Calculations with PET-OMat-S in UPET were run for ZrHf3Ti2N6 (C2/m) to find the biaxial strain in the (001) plane giving a volume per atom of 11.252 Å³, within 0.020 Å³. Calculations were possible only at -1.6, -0.8, 0, +0.8 and +1.6 %, so the search was restricted to these settings.

At 0 %, the first calculation gave 11.139 Å³. The result was too low, and it is known that stretching a crystal usually gives it more volume. The search therefore moved to +1.6 %, which gave 11.350 Å³. The last two runs, joined by a straight line, pointed to about +0.86 %. The next run was therefore made at +0.8 %, the nearest available setting, and gave 11.243 Å³. This met the requirement, and no further runs were made.

Each run described above appears in the table that follows, in the order in which it was carried out.

\begin{tabular}{lr}
\hline
strain (\%) & volume per atom (Å³) \\
\hline
0 & 11.139 \\
1.6 & 11.350 \\
0.8 & 11.243 \\
\hline
\end{tabular}